We want the biaxial strain in the (001) plane at which BeSO4 (I-4) has a band gap of 6.988 eV, to within 0.004 eV, and we find it with PBEsol calculations in Quantum ESPRESSO. Only -2.4, -1.2, 0, +1.2 and +2.4 % are available as settings for the runs.

A first calculation at 0 % yields 7.011 eV.

The value is above the target, and it is not yet clear which way the setting should change. At -2.4 % the result is 7.053 eV.

The last two runs, joined by a straight line, reach the target at roughly +1.3 %. So the next run is at +1.2 %, the nearest setting available, giving 6.989 eV.

With this result inside the tolerance, the search is complete after three runs.